The question was which of 13 crystals of four elements had a longitudinal speed of sound of 5.553 km/s, within 0.100 km/s. The longitudinal speed of sound was calculated for one candidate at a time with SevenNet-0 in SevenNet. Values of the mean nearest-neighbour distance for all candidates came from earlier calculations and are shown below.

```
candidate,structure,mean nearest-neighbour distance (Å)
Ti2Pd2SiGe,Pmn2_1,2.5239
Al5Ni3CuIr,P4mm,2.5151
Ga5InAs5P,P1,2.4643
La2AlGaO6,C2/m,2.0292
Y3Sc2GaN6,Cm,2.2512
Sr2TaFeO6,P4/mmm,2.1277
SrCaCo2O4,I4/mmm,2.1291
Ga3InSb2P2,R3m,2.4962
HfTa2Nb4N7,C2/m,2.1932
BaHf2PbO6,P4/mmm,2.2578
LuScTa2O8,Cm,1.9811
CoNiRu2Si4,Cmmm,2.4848
CsRb3H2Br2,I4/mmm,3.3766
```

Among crystals of four elements, earlier results had shown that a larger mean nearest-neighbour distance was mostly accompanied by a lower longitudinal speed of sound. I used this to choose the next candidate.

Starting with HfTa2Nb4N7, the longitudinal speed of sound was found to be 6.358 km/s. To bring the value down, the search moved to a larger mean nearest-neighbour distance: Ga3InSb2P2, with 2.4962 Å, gave 3.835 km/s. The last two results, joined by a straight line, pointed to a mean nearest-neighbour distance of about 2.2899 Å. The nearest remaining candidate, BaHf2PbO6 with 2.2578 Å, gave 5.566 km/s. The search therefore ended with this crystal, which came within the tolerance of the target.